There are 16 crystals that contain copper to choose from. The target is a formation energy of −0.750 eV/atom, with a tolerance of 0.030 eV/atom. The candidates are calculated one after another with rMS-RPBEl in VASP 6.6.1.

For each candidate, the volume per atom is already known from earlier work. The table shows these values.

| candidate | structure | volume per atom (Å³) |
|---|---|---|
| SrCuAuGe2 | I-4m2 | 20.16 |
| Zr3Al3NiCu2 | P-62m | 16.39 |
| InCu2 | cubic Laves | 14.74 |
| In2Cu | I4/mcm | 19.63 |
| SrCuAgGe2 | I-4m2 | 20.27 |
| Cu2Ag | cubic Laves | 13.57 |
| CuAg2 | I4/mcm | 15.79 |
| CaCuAs | P6_3/mmc | 20.49 |
| CuAg3 | Cu3Au type | 15.88 |
| CaCuAs | I4_1md | 20.70 |
| In4NiCu | P4/mmm | 20.22 |
| Cu2Pt | cubic Laves | 12.51 |
| Zr3Al3Cu2Rh | P-62m | 16.90 |
| Zr3Al3Cu2Pt | P-62m | 17.02 |
| CaCuAs | P4/nmm | 19.90 |
| Cu2Sn | cubic Laves | 15.34 |

Among crystals that contain copper, a larger volume per atom mostly goes with a lower formation energy. This is known from earlier results. It helps us choose the next candidate.

First, Zr3Al3Cu2Pt is calculated. The result is −0.702 eV/atom. This is too high. The next choice is In2Cu, which has a larger volume per atom of 19.63 Å³. Its result is −0.023 eV/atom. With In2Cu, the search moved in the wrong direction. This goes against the rule of thumb. Other things besides the volume per atom must matter. The next step follows. Since the value is too high, the search moves to a larger volume per atom. The next candidate is CaCuAs (I4_1md), with 20.70 Å³. It gives −0.746 eV/atom. The result lies within the tolerance. This crystal is the answer, found after three runs.